For AlGaW6 (Pm-3), the strain along [110] under uniaxial stress yielding a transverse strain of 0.7 % to within 0.1 % is sought. PET-MAD-S 1.6 calculations with UPET are used for this purpose. The search was confined to the discrete settings -2.4, -1.2, +1.2 and +2.4 %.

The search is started at -1.2 %, where 0.4 % is obtained.

The current value was too low. Given that a crystal that is stretched in one direction usually shrinks across it, a run at -2.4 % was carried out, and 0.7 % was found. With this value, the target of 0.7 % is reached within the tolerance after two runs, and the search was stopped.